### Strain along [001] under uniaxial stress required for a given mean nearest-neighbour distance of BP (zinc blende)

The strain along [001] under uniaxial stress is sought at which BP (zinc blende) has a mean nearest-neighbour distance of 1.9413 Å, with a tolerance of 0.0005 Å. Calculations with SCAN0 in VASP decide the question. The set of permitted settings is restricted to -2.4, -1.6, -0.8 and 0 %.

A first calculation at 0 % returns 1.9511 Å.

Present result: too high. Relevant relation: stretching a crystal usually moves its atoms apart. Next setting: -0.8 %. Result at -0.8 %: 1.9477 Å.

A straight line through the last two runs reaches the target at about -2.31 %. The nearest available setting is -2.4 %, which gives 1.9413 Å.

The deviation from 1.9413 Å is within the tolerance. The search is complete after three runs.